The question is which of 10 crystals that contain lithium reaches an elastic constant C11 of 117.02 GPa, within 5.00 GPa. I compute the candidates one by one with SevenNet-0 in SevenNet. For each candidate, the mean nearest-neighbour distance is available from earlier calculations:

```
candidate   structure  mean nearest-neighbour distance (Å)
LiGa2Co       Heusler                                 2.55
Li2TaBiO6          R3                                 2.00
Li6Tl5Cd         P3m1                                 2.97
Li2CdGe       Heusler                                 2.79
LiTaO3           R-3c                                 2.00
LiY3Zn2Pd2       R-3m                                 2.77
LiTaSe2      P6_3/mmc                                 2.65
Li3LaAsP         P3m1                                 2.66
Li2ZnSnS4         I-4                                 2.39
LiMg2Co3O8        R3m                                 1.92
```

Among crystals that contain lithium, those with a larger mean nearest-neighbour distance have mostly shown a lower elastic constant C11 in earlier results. I relied on this when selecting candidates.

LiY3Zn2Pd2 comes first, and its elastic constant C11 is 71.43 GPa. Since the value is below the target, I choose LiGa2Co, whose mean nearest-neighbour distance is smaller at 2.55 Å. Its result is 112.03 GPa. So this crystal is the one I was looking for, found after two runs.